For 11 crystals of space group Pmmn, the question is which one reaches a shear modulus of 43.2 GPa within 4.0 GPa. One candidate after another is calculated with PET-MAD-S 1.6, using UPET.

The following table lists the volume per atom of each candidate, known from earlier calculations.

```
candidate,volume per atom (Å³)
Li2Al3Ag3,15.985
LiAgCl2,19.403
K3AuSi4,29.098
CuAg2Sn,17.290
Au3Pb,21.558
TiV,15.110
BaSrCl4,30.654
ScInN2,11.929
WMoB8,8.428
Cu2AgSn,15.694
CaCdF4,13.219
```

Previous results show a trend within crystals of space group Pmmn: a larger volume per atom mostly goes with a lower shear modulus. The search uses this to choose.

First in line is CuAg2Sn. Its calculated shear modulus is 23.2 GPa.

A smaller volume per atom is needed after this low result, and Cu2AgSn, at 15.694 Å³, is calculated next, giving 28.0 GPa.

The last two results, on a straight line, point to a volume per atom near 10.640 Å³. Among the candidates not yet calculated, ScInN2 (11.929 Å³) lies nearest and gives 117.2 GPa.

A straight line through the last two results places the target at a volume per atom of about 15.052 Å³. Of the remaining candidates, TiV comes closest (15.110 Å³), and it gives 43.0 GPa.

This crystal is therefore the one sought, and the search ends.